The goal was to identify which of 13 crystals of space group P-6m2 that contain ruthenium has a basal-plane Drude plasma energy of 5.824 eV to within 0.080 eV. For this purpose, the basal-plane Drude plasma energy was calculated with PBEsol in VASP 6.6.1, one candidate after another. The following table gives, for each candidate, the volume per atom known from earlier calculations.

```
candidate  volume per atom (Å³)
Ru5Mo                     13.65
AlRu5                     13.41
IrRu3                     13.51
PtRu                      14.21
RuOs                      13.63
CoNi2Ru                   11.33
RhRu3                     13.37
PtRu5                     13.62
CuRu3                     13.05
RhRu5                     13.35
CoNiRu2                   11.94
Co2NiRu                   11.24
Ru3Mo                     13.83
```

Among crystals of space group P-6m2 that contain ruthenium, earlier results indicate that a larger volume per atom is mostly accompanied by a higher basal-plane Drude plasma energy. This relation was used to select the next candidate. We began with Ru3Mo, for which the calculation yields 7.328 eV. The value exceeds the target, and we therefore selected CoNiRu2, whose volume per atom of 11.94 Å³ is smaller. Its calculation gives 7.059 eV. As the value lies above the target, the search continued with Co2NiRu, which has a smaller volume per atom of 11.24 Å³ and gives 5.848 eV. This crystal is therefore the one sought, and the search ended after three runs.